## Strain along [010] under uniaxial stress and the mean nearest-neighbour distance of AgW3 (P2/m)

Using UPET with PET-OMat-S, runs for AgW3 (P2/m) at different values of strain along [010] under uniaxial stress are made until the mean nearest-neighbour distance comes within 0.0007 Å of 2.7150 Å. Available settings for the runs: -3, -2, -1 and 0 %, and no others.

At 0 %, the first calculation returns 2.7012 Å. Undershoot on run one, taken at the limit of the settings. Moving inward to -2 %, the value is 2.7098 Å. Drawing a straight line through the two latest results puts the target at about -3.2 %, so -3 % is used as the nearest available setting. Result: 2.7153 Å. Close enough to 2.7150 Å. Done after three runs.